## Adjusting pressure to reach a target volume per atom in SrWO4 (I4_1/a)

At which pressure does the volume per atom of SrWO4 (I4_1/a) reach 13.0 Å³, within 0.1 Å³? Calculations with PBEsol in GPAW answer the question. Calculations are available only at 0, 2.5, 5, 7.5 and 10 GPa.

The first run, at 0 GPa, gives 14.4 Å³. The value found up to this point is too high. Pressure lowers the volume per atom, so the search moves to 2.5 GPa, where the result is 14.0 Å³. The direction was right, but the step was too short. A run at 7.5 GPa, further along, gives 13.2 Å³. The value came closer but not close enough, so the search continues further, at 10 GPa. It gives 12.9 Å³. The result is within the tolerance, and with that the search is complete after four runs. Between the runs, a value of exactly 13.0 Å³ would lie at roughly 9.17 GPa.